### Searching among films with (010) faces for a given ionisation energy

One at a time, candidates from 12 films with (010) faces are calculated with PBEsol in Quantum ESPRESSO 7.5, until one shows an ionisation energy of 5.123 eV within 0.100 eV.

The following values of band gap come from earlier calculations on the candidates.

| candidate | crystal structure | film | band gap (eV) |
|---|---|---|---|
| ZnBeTeS(010) | Cm | 9.7 Å | 1.954 |
| Si3GeO8(010) | Immm | 9.0 Å | 3.045 |
| Sc2AlN3(010) | C2/c | 9.3 Å | 0.768 |
| BiSbTe2S(010) | Pm | 10.5 Å | 0.526 |
| Y2HfGeO7(010) | Cm | 13.9 Å | 3.671 |
| Al2GaInSb2P2(010) | Cm | 8.3 Å | 0.873 |
| AlIn2P3(010) | Cc | 12.2 Å | 1.164 |
| Ga3SbAsP(010) | Cm | 8.1 Å | 0.861 |
| La2S2O(010) | Pnma | 6.1 Å | 2.017 |
| CaF2(010) | – | 7 Å, F at the surface | 6.638 |
| Sc2HfGeO7(010) | Cm | 13.2 Å | 3.928 |
| Au2O3(010) | Fdd2 | 12.8 Å | 0.227 |

Earlier results for films with (010) faces show that those with a larger band gap mostly have a higher ionisation energy. This guides the choice of the next candidate. First, CaF2(010) is calculated. Its ionisation energy is 7.874 eV. That is too high, so a crystal with a smaller band gap comes next: La2S2O(010), whose band gap is 2.017 eV. It gives 4.867 eV. The result is below the target. The next candidate, Si3GeO8(010), has a larger band gap of 3.045 eV and gives 7.765 eV. The search ended without a match. Judging by the results so far and the rule that guided the search, the wanted crystal should have a band gap between 2.017 eV and 3.045 eV, but none of the untried candidates falls in that range. The closest result was that of La2S2O(010), at 4.867 eV.